Following the electronic permittivity of SrTe (rock salt) as the share of Te replaced by S changes, up to the target value

We want the share of Te replaced by S at which SrTe (rock salt) has an electronic permittivity of 5.41, give or take 0.07. To find it we run PBEsol calculations with Quantum ESPRESSO 7.5. Keep in mind, though, that runs are possible at 0, 25, 50, 75 and 100 % and nowhere in between.

Beginning at 0 %, the result is 6.25. The first run lay at the limit of the available settings, and its value is too high. Of the settings left, 25 % is taken next. The result is 5.94.

Drawing a straight line through the last two points puts the target near 68 %, so we go to 75 %, the closest available setting, and get 5.24. So the target lies between the results at 25 % and 75 %, and the next run goes at 50 %, in between. It gives 5.61. The target of 5.41 lies between the results for the neighbouring settings 50 % and 75 %, and since there is nothing available between them and neither result is within the tolerance, no setting meets the target. The closest is 75 %, with 5.24. A straight line between the two would hit the target at about 64 %.